### Finding the pressure that gives ZrHfC2O8 (I-4m2) a chosen volume per atom

The aim is to find the pressure at which ZrHfC2O8 (I-4m2) has a volume per atom of 9.62 Å³, within 0.02 Å³. The runs were made with SevenNet-0 in SevenNet. For this question the available settings are 0, 1.5, 3 and 6 GPa. No other values can be computed.

The result of the first run, at 0 GPa, is 9.71 Å³.

It is known that pressure lowers the volume per atom. As the value obtained so far is too high, the search moves to 1.5 GPa, and the result there is 9.63 Å³. The result lies within the tolerance, and the search stops here.